# A target formation energy among crystals of 5 elements

Out of 9 crystals of 5 elements, we want the one with a formation energy of -3.00 eV/atom, within 0.10 eV/atom. Candidates are calculated in turn with PBEsol, using SIESTA 5.4.2. For all candidates the mean atomic mass is known in advance:

| candidate | structure | mean atomic mass (u) |
|---|---|---|
| Ni2PdPtSiGe3 | Pm | 83 |
| ZnCd6Hg3Te8Se2 | C2 | 126 |
| ZrHfSiGeO8 | I-4m2 | 42 |
| ZnHgSiSe2S2 | P-4 | 74 |
| HfWSi4Sn2O16 | P-4m2 | 40 |
| LaYScAlO6 | R3 | 40 |
| HfCu2HgSeS3 | Cm | 85 |
| La4Cu2AgHgSb8 | I-42m | 123 |
| BaTaAlPbO6 | F-43m | 65 |

For crystals of 5 elements, earlier results point to a pattern: when the mean atomic mass is higher, the formation energy is mostly higher as well. We choose candidates with that in mind.

We start with LaYScAlO6: -3.68 eV/atom. Below the target, so a higher mean atomic mass is next: ZrHfSiGeO8 with 42 u. Result: -3.01 eV/atom. So ZrHfSiGeO8 does it: -3.01 eV/atom, reached in two runs.